So we have 10 crystals that contain selenium to pick from. Target effective electron mass: 0.22 mₑ, tolerance 0.01 mₑ. Calculations are r2SCAN in GPAW, one crystal at a time. We didn't relax the structures in this step. They'd been relaxed with PBEsol before. Each candidate has a known band gap from earlier calculations. They are listed below.

```json
[
  {"candidate": "Zn4SeS3 (Pm)", "band gap (eV)": 2.46},
  {"candidate": "Na2Zn2SiSe (P4mm)", "band gap (eV)": 0.56},
  {"candidate": "AlInHgSe4 (I-4)", "band gap (eV)": 1.42},
  {"candidate": "MgZnSe2 (P3m1)", "band gap (eV)": 2.27},
  {"candidate": "BeCd3Se2S2 (P3m1)", "band gap (eV)": 1.42},
  {"candidate": "ZnCd3Te2Se2 (Pm)", "band gap (eV)": 0.91},
  {"candidate": "RbAuSe (Cmcm)", "band gap (eV)": 2.15},
  {"candidate": "Zn4SeS3 (P3m1)", "band gap (eV)": 2.24},
  {"candidate": "SrLi4Se2Br2 (P4/mmm)", "band gap (eV)": 3.10},
  {"candidate": "Na8Se3S (Pm-3m)", "band gap (eV)": 2.76}
]
```

Earlier results on crystals that contain selenium tell us something. Band gaps and effective electron masses mostly rise together there. A larger band gap points to a larger effective electron mass. That guides the search. Start with ZnCd3Te2Se2. It comes out at 0.11 mₑ. That's below the target. We go for a larger band gap: AlInHgSe4, with 1.42 eV. Result: 0.15 mₑ. The straight line through the last two results hits the target near 2.31 eV in band gap. Of the crystals left, MgZnSe2 is nearest, with 2.27 eV. It comes out at 0.16 mₑ. The value is too low, so we move to a larger band gap. We take Zn4SeS3 (Pm) (2.46 eV) and get 0.19 mₑ. From the last two points, a straight line gives a band gap of roughly 2.65 eV. Na8Se3S is closest among the rest, at 2.76 eV. We get 0.27 mₑ. So the search ends without a match. From what we have seen, and from the rule we used, the right crystal would have its band gap between 2.46 eV and 2.76 eV. No remaining candidate has that. The closest was Zn4SeS3 (Pm), with 0.19 mₑ.